The volume per atom of Zn5Ni4Ag (P4/mmm) is to be brought to 12.873 Å³, within 0.004 Å³, by varying the strain along [110] under uniaxial stress. Each run is a PBE calculation in GPAW 26.7.0. Runs are possible only at the following settings: -1.5, -0.75, 0, +0.75 and +1.5 %.

At +0.75 % the first run gives 12.890 Å³. The result so far is too high. As stretching a crystal usually gives it more volume, the search moves to -0.75 %, which yields 12.851 Å³. The last two runs give a linear estimate of about +0.10 %. At 0 %, the nearest available setting, the result is 12.871 Å³. This lies within the tolerance of the target, so no further run is needed. Total: three runs.